Target: mean nearest-neighbour distance of NbSnSe2S2 (P3m1) at 2.5698 Å ± 0.0010 Å. Variable: biaxial strain in the (0001) plane. Method rev-vdW-DF2, program VASP. Runs are available only at -1.6, -0.8, 0, +0.8 and +1.6 %.

First run at 0 % gives 2.5829 Å. The result is too high, and stretching a crystal usually moves its atoms apart. That points to -0.8 %, which was run next and gives 2.5763 Å. A line through the last two results gives about -1.59 %. Nearest setting is -1.6 %, result 2.5697 Å. This is within the tolerance around the target of 2.5698 Å, so the search ends here after three runs.